One candidate at a time, the electron affinity is calculated with PBE+rVV10L in VASP 6.6.1 until one of 11 single layers gives 4.388 eV within 0.080 eV.

Band gap of each candidate, from earlier calculations:

| candidate | band gap (eV) |
|---|---|
| BiSbTe3 | 0.763 |
| ZrSe2 | 0.423 |
| WSe2 | 1.611 |
| TiS2 | 0.728 |
| InS | 1.804 |
| TiSe2 | 0.526 |
| Sn2SeS | 0.901 |
| ZrTiPtS6 | 0.880 |
| Bi2Te3 | 0.988 |
| MoSe2 | 1.504 |
| MoS2 | 1.738 |

Earlier results for single layers show that a larger band gap mostly goes with a smaller electron affinity. This guides the choice of the next candidate. For TiS2, calculated first, the result is 6.051 eV. A larger band gap should lower the result. Candidate MoS2 (1.738 eV) gives 4.210 eV. Linear estimate from the last two results: band gap about 1.640 eV. Closest remaining candidate WSe2 (1.611 eV) gives 3.514 eV. WSe2 does not follow the rule of thumb: its result is further from the target. Other factors besides the band gap play a part. Since the value is below the target, Bi2Te3 follows, with its smaller band gap of 0.988 eV. It gives 4.445 eV. This crystal is the one sought. Search complete.